The task is to find the thickness of a film with (110) faces giving CoGe (CsCl type) a maximum atomic spin moment of 0.70 μB, to within 0.02 μB. Runs are done with PBEsol in VASP. Runs are possible only at 6.1, 8.2, 10.2 and 12.2 Å.

We start at 6.1 Å and obtain 0.32 μB. Since the first run, at an extreme setting, came out too low, settings on only one side are left. Next: 8.2 Å, giving 0.33 μB. Right direction, too short a step. We continue to 10.2 Å and get 0.63 μB. Still short of the target after a step in the right direction. The next run, at 12.2 Å, gives 0.69 μB. The target, 0.70 μB, is met within tolerance. Search complete.

The runs described above are collected below in the order they were carried out.

| thickness (Å) | max. spin moment of an atom (μB) |
|---|---|
| 6.1 | 0.32 |
| 8.2 | 0.33 |
| 10.2 | 0.63 |
| 12.2 | 0.69 |